Sought is the biaxial strain in the (001) plane at which HfTi2TaO8 (Pmmm) has a density of 7.24 g/cm³, within 0.01 g/cm³. Calculations with PBEsol in VASP 6.6.1 are used. The settings available for runs are limited to -1, -0.5, 0, +0.5 and +1 %.

At +0.5 %, a value of 7.10 g/cm³ is obtained.

It is known that stretching a crystal usually lowers its density. With the current value too low, 0 % was therefore chosen next, and 7.15 g/cm³ was obtained.

The linear estimate based on the last two runs is −0.90 %. Taking the nearest available setting, −1 %, yields 7.26 g/cm³.

As the target is bracketed by −1 % and 0 %, the intermediate setting −0.5 % is taken. It gives 7.21 g/cm³.

The target of 7.24 g/cm³ is bracketed by the adjacent settings −1 % and −0.5 %, neither of which is close enough. The best available result is therefore 7.26 g/cm³, from −1 %. A straight line between the two results reaches 7.24 g/cm³ at approximately −0.80 %.